The biaxial strain in the (001) plane required for ZrHfTi2O8 (Pmmm) to have a band gap of 3.314 eV, within a tolerance of 0.009 eV, is found through a series of HSEsol calculations in the unnamed plane-wave code. A relaxation with PBE preceded these calculations and supplied the crystal structures. Runs can be carried out at -2, -1, 0, +1 and +2 %, and at no other setting.

A first calculation at 0 % yields 3.291 eV. This value is too low, and a single run does not show which direction to take, so a second run is made at +1 %. It gives 3.247 eV. The last step moved in the wrong direction, so the next run is made on the other side, at -1 %. It gives 3.336 eV. No setting in the available range achieves the target of 3.314 eV within the tolerance. The results for -1 % and 0 %, which are neighbours, lie on either side of it. The nearer of the two is -1 %, at 3.336 eV, and a straight line through both results crosses the target at approximately -0.5 %.